Which of 16 bismuth-doped crystals has a substitution energy of 1.734 eV, within 0.200 eV? We calculate the substitution energy with r2SCAN+D3(BJ) in the unnamed code, one candidate at a time.

The following table shows the change in volume per atom for all candidates, known from earlier calculations.

| candidate | crystal structure | defect | change in volume (%) |
|---|---|---|---|
| Ta2Sn3Se10 | C2/m | Bi-doped, cell of 30 atoms | 1.3 |
| SiB3 | Imma | Bi-doped, cell of 64 atoms | 2.2 |
| W2Mo2Te5Se3 | Pm | Bi-doped, cell of 24 atoms | −0.4 |
| Si3SnO8 | Immm | Bi-doped, cell of 48 atoms | 2.0 |
| Nb2Sn2SeS7 | P3m1 | Bi-doped, cell of 36 atoms | 3.0 |
| GeO2 | P3_121 | Bi-doped, cell of 27 atoms | 5.2 |
| NbMoS4 | Cm | Bi-doped, cell of 36 atoms | 1.5 |
| Mg3Zn2O5 | R-3m | Bi-doped, cell of 70 atoms | 3.2 |
| W2Mo2Te7Se | Pm | Bi-doped, cell of 24 atoms | −1.1 |
| GaInTeSe | R3m | Bi-doped, cell of 28 atoms | −0.5 |
| WMoSeS3 | P3m1 | Bi-doped, cell of 24 atoms | 5.5 |
| ZrSnSe2S2 | P2/m | Bi-doped, cell of 24 atoms | 0.8 |
| ZrSnTe4 | P-3m1 | Bi-doped, cell of 24 atoms | 1.3 |
| HfSe2 | CdI2 type | Bi-doped, cell of 27 atoms | 0.9 |
| As2S3 | P2_1/c | Bi-doped, cell of 40 atoms | 0.9 |
| Mg2InSbN4 | Pmn2_1 | Bi-doped, cell of 32 atoms | 1.2 |

We pick candidates with one trend in mind. In earlier results for bismuth-doped crystals, a larger change in volume per atom mostly came with a higher substitution energy. Our first run is for Bi-doped NbMoS4, which gives 2.045 eV. Too high. Next is Bi-doped Mg2InSbN4, whose change in volume per atom is smaller, at 1.2 %. Its result is 2.025 eV. That is too high, so the next candidate should have a smaller change in volume per atom: Bi-doped HfSe2, with 0.9 %. It gives 3.176 eV. Bi-doped HfSe2 does not follow the rule of thumb and moves us away from the target. The change in volume per atom is only a rough guide, so we carry on. Since we are above the target, we move to a smaller change in volume per atom and try Bi-doped GaInTeSe, with a change in volume per atom of −0.5 %. This gives 1.459 eV. The last two results, joined by a straight line, point to a change in volume per atom of about −0.3 %. Among those left, Bi-doped W2Mo2Te5Se3 is closest at −0.4 %. It gives 1.229 eV. The result for Bi-doped W2Mo2Te5Se3 moved away from the target, against the rule of thumb. So the change in volume per atom is not all that counts. We continue the search. We need a higher result, which points to a larger change in volume per atom. Bi-doped ZrSnSe2S2, with 0.8 %, gives 1.620 eV. This lies within the tolerance of the target, so we have found our crystal.